Search for a given ionisation energy among single layers

The search looked for an ionisation energy of 6.737 eV, within 0.040 eV, among 8 single layers. Each candidate was calculated in turn in CP2K at the optB88-vdW level.

The mean nearest-neighbour distance of each candidate, known from earlier calculations, was as follows.

```
candidate  mean nearest-neighbour distance (Å)
PtO2                                     2.057
InS                                      2.560
WMoO4                                    2.029
BiSb3Te6                                 3.076
BiSb3Se6                                 2.856
BiSb3S6                                  2.680
ZrSnS4                                   2.579
GeSnS4                                   2.495
```

The search was guided by a trend seen earlier for single layers: where the mean nearest-neighbour distance was larger, the ionisation energy was mostly lower.

1. PtO2 was calculated first. Its ionisation energy was 7.414 eV.
2. To bring the value down, GeSnS4 was calculated next, its mean nearest-neighbour distance being 2.495 Å and thus larger. The result was 6.740 eV.

This was the crystal sought, and the search ended after two runs.